**Ionisation energy as the selection criterion among films that contain silicon**

This search looked for an ionisation energy of 5.07 eV, within 0.10 eV, among 14 films that contain silicon. The ionisation energy was computed candidate by candidate with r2SCAN in the unnamed code. For reference, the candidates' band gaps from earlier calculations were as follows.

| candidate | crystal structure | film | band gap (eV) |
|---|---|---|---|
| CeCo2Si2(100) | I4/mmm | 3.9 Å | 0.231 |
| Zr2TaSiC4(11-20) | P3m1 | 6.8 Å | 0.215 |
| AlSiP3(001) | Pnma | 6.1 Å | 1.424 |
| SiC(10-10) | wurtzite | 16.1 Å, H-capped | 2.905 |
| Si7C(010) | Cm | 3.6 Å | 0.833 |
| Cu2SiS3(100) | Cmc2_1 | 5.4 Å | 1.692 |
| Si5C(100) | I-4m2 | 7.1 Å, H-capped | 0.370 |
| Li2SiO3(110) | Cmc2_1 | 4.6 Å | 4.715 |
| Si2N2O(010) | Cmc2_1 | 5.5 Å | 3.168 |
| Mg2ZnSi3N6(010) | Cm | 9.2 Å | 1.784 |
| Ag2HgSiTe4(100) | I-42m | 6.3 Å | 1.220 |
| Al8SiGeC4(11-20) | – | 7 Å, Ge at the surface | 0.461 |
| SiO2(0001) | P3_221 | 10.9 Å | 4.487 |
| KAgSiO3(001) | C2/c | 5.0 Å | 2.929 |

Earlier data on films that contain silicon linked a larger band gap with a higher ionisation energy in most cases. This relation, limited to films that contain silicon, directed the search.

The search began with Zr2TaSiC4(11-20), which gave 3.40 eV. Since the value fell short of the target, Mg2ZnSi3N6(010) was chosen for its larger band gap of 1.784 eV. Its result was 4.86 eV. Too low. A larger band gap was sought, and SiC(10-10), at 2.905 eV, gave 5.10 eV. With this result inside the tolerance, the crystal was identified and no further candidates were examined. The search used three runs.